The following question is considered: at which strain along [0001] under uniaxial stress is a mean nearest-neighbour distance of 2.1521 Å obtained for Mg4MnO5 (R-3m), within 0.0007 Å? It is answered by calculations with MACE-MPA-0 in MACE. The settings open to calculation are restricted to -1.6, -0.8, 0, +0.8 and +1.6 %.

A first calculation is made at +1.6 %, giving 2.1593 Å. Because the current result is too high and stretching a crystal usually moves its atoms apart, the search proceeds to +0.8 %. The value found there is 2.1557 Å. A straight line through the last two runs reaches the target at about 0.00 %. The nearest available setting is 0 %, which gives 2.1523 Å. Since this falls within the tolerance, the search is complete, three runs having been made.